Goal: a density of 4.874 g/cm³ for CdSbS2Br (C2/m), within 0.008 g/cm³, by adjusting the strain along [100] under uniaxial stress. Calculations: PET-MAD-S 1.6, UPET. The only settings available for runs are -3, -1.5, 0, +1.5 and +3 %.

Starting at 0 %, I get 4.957 g/cm³.

The result so far is too high. Since stretching a crystal usually lowers its density, I moved to +3 %, which gives 4.877 g/cm³. This meets the target of 4.874 g/cm³ within the tolerance, and I stopped after two runs.